**Selecting a crystal by volume per atom from crystals that contain cadmium**

The goal is a volume per atom of 13.304 Å³, with a tolerance of 0.300 Å³. We go through 9 crystals that contain cadmium one at a time and calculate the volume per atom with r2SCAN in VASP. For all candidates, the mean atomic mass is available beforehand, as listed below.

| candidate | structure | mean atomic mass (u) |
|---|---|---|
| Zn5Cd3O8 | Pm | 49.5 |
| MgCd2Se3 | Cmc2_1 | 81.0 |
| Cd3Te2Se | P3m1 | 111.9 |
| Cd5PbTe6 | C2/m | 127.9 |
| Cd2HgS3 | I-4m2 | 86.9 |
| CdGeSe2 | P4/mmm | 85.7 |
| Cd4PbSe2S3 | I4mm | 91.1 |
| CdCuSe2 | R3m | 83.5 |
| Cd4Pb2Se3S3 | P3m1 | 99.8 |

For crystals that contain cadmium, earlier results indicate that the mean atomic mass and the volume per atom mostly rise together. The search therefore picks candidates by their mean atomic mass.

1. We start with Cd4PbSe2S3, which gives 22.855 Å³.
2. Since the value is too high, the next choice is Zn5Cd3O8, with a lower mean atomic mass of 49.5 u. The calculation returns 13.459 Å³.

That identifies the crystal in question, which ends the search after two runs.